Using VASP at the r2SCAN level, we search for the share of V replaced by Cr at which the density of V (bcc) equals 6.851 g/cm³ within 0.070 g/cm³. The set of settings at which runs were possible comprises 0, 25, 50, 75 and 100 % and no others.

The first run, at 25 %, gives 6.707 g/cm³. This value is too low, and since a single run does not indicate the direction of change, a second run is made at 50 %. It gives 7.049 g/cm³. With the target of 6.851 g/cm³ falling between the results for 25 % and 50 %, and no further setting available between them, the search ends without a result inside the tolerance. The nearest value, 6.707 g/cm³, is obtained for 25 %. By linear interpolation, the target would correspond to approximately 36 %.